For AlRu (CsCl type), the Fermi velocity is to be brought to 5.66 ×10⁵ m/s, within 0.01 ×10⁵ m/s, by choice of biaxial strain in the (111) plane. Each run is a calculation with PBEsol in SIESTA. The set of settings for which results can be obtained is limited to -2.25, -1.5, -0.75 and 0 %.

At 0 %, the first run yields 5.60 ×10⁵ m/s. The first run used a setting at one end of the range, and its value was too low. Only settings on one side remain, so the next run uses -1.5 %. It gives 5.71 ×10⁵ m/s. Fitting a straight line to the last two runs gives roughly -0.82 %. The closest setting is -0.75 %, where the value is 5.66 ×10⁵ m/s. The tolerance is met, so no further run is needed.